Exercise: screening crystals that contain aluminium for a target band gap on the k-point mesh

Exercise: search 9 crystals that contain aluminium for a band gap on the k-point mesh of 3.02 eV. The tolerance is 0.09 eV. We calculate one candidate at a time with PBE+U in VASP 6.6.1. Zero stands for any gap under 0.1 eV.

Before starting, we collect the volume per atom of each candidate. These results come from earlier calculations and appear in the table below.

| candidate | volume per atom (Å³) |
|---|---|
| Al2FeO4F (P1) | 12.0 |
| Gd3Al2Ni6 (Im-3m) | 16.4 |
| EuZn3Al7 (R-3c) | 18.4 |
| Eu6Zn15Al8Si (Fm-3m) | 19.7 |
| LiAlNi2O4 (P4/nmm) | 11.1 |
| GdAlOs2C (Cmcm) | 16.2 |
| Li2AlFeO4 (Pc) | 10.9 |
| Mn2AlF9 (C2/c) | 14.7 |
| AlCo3F12 (Im-3m) | 13.6 |

For crystals that contain aluminium, earlier results link the volume per atom to the band gap on the k-point mesh. A larger volume per atom mostly comes with a smaller band gap on the k-point mesh. The search follows this trend. A first calculation for Gd3Al2Ni6 yields a band gap on the k-point mesh of 0.00 eV. The last result lies below the target. We pick Li2AlFeO4, since its volume per atom of 10.9 Å³ is smaller. Its result is 3.08 eV. This lies within the tolerance. The search therefore stops at this crystal.